The task is to find the strain along [100] under uniaxial stress at which the volume per atom of AlCuTe2 (I-42d) reaches 27.593 Å³, within 0.007 Å³. This is answered by calculations with HSE06 in VASP 6.6.1. Runs are possible at -1.6, -0.8, 0, +0.8 and +1.6 %, and at no intermediate or other setting.

The initial calculation at 0 % yields 27.616 Å³.

With the value too high, the choice of the next setting follows from physics: stretching a crystal usually gives it more volume. The run at -0.8 % gives 27.579 Å³.

No available setting meets the target of 27.593 Å³. The neighbouring settings -0.8 % and 0 % bracket it, yet both results fall outside the tolerance. The nearest is -0.8 %, at 27.579 Å³, and linear interpolation between the two places the target at about -0.50 %.